We seek the strain along [0001] under uniaxial stress that brings the transverse strain of Li2Mg4CoAu (R-3m) to -0.22 %, within 0.04 %, using PBEsol calculations in the unnamed plane-wave code. Given: calculations can be carried out at -2.4, -1.2, +1.2 and +2.4 % and at no intermediate or further setting.

First run, at -1.2 %: 0.21 %.

The value is too high. Given that a crystal that is stretched in one direction usually shrinks across it, the appropriate next setting is +2.4 %. The run with +2.4 % gives -0.42 %.

By a straight line through the last two points, the target lies at about +1.3 %. Next run at +1.2 %, the nearest possible setting, gives -0.21 %.

The target is -0.22 %, and this result is within the tolerance. Total: three runs.